# Finding the biaxial strain in the (001) plane at which HfO2 (I4_1/amd) reaches a target static permittivity

To find the biaxial strain in the (001) plane that gives HfO2 (I4_1/amd) a static permittivity of 11.6 (within 0.1), I ran a series of PBE calculations in VASP 6.6.1. Runs can be set up at -3, -2, -1 and 0 %, but not at any setting other than these.

At 0 % the result is 13.4. The first run used a setting at one end of the range, and its value came out too high. That leaves only the settings on one side, so the next run uses -1 %. It gives 12.7. From a straight line through the two most recent results, the target should be at about -2.6 %. The run at -3 %, as close as possible to that, gives 11.6. That falls within the tolerance around the target, which ends the search.